Finding the biaxial strain in the (0001) plane that gives BaTiO3 (P6_3/mmc) the wanted volume per atom

For BaTiO3 (P6_3/mmc), we look for the biaxial strain in the (0001) plane at which the volume per atom comes to 13.092 Å³, allowing 0.030 Å³ either way. We use rigid-ion Morse in LAMMPS for each calculation. We can only run the calculations at the following settings: -3, -2, -1 and 0 %. Values in between are not available.

The calculation at 0 % comes first and gives 13.311 Å³.
Our result is too high, so we need to move the setting. We know that stretching a crystal usually gives it more volume. That points us to -1 %, which gives 13.105 Å³.
This is close enough to 13.092 Å³: -1 % gives 13.105 Å³. In total, we made two runs.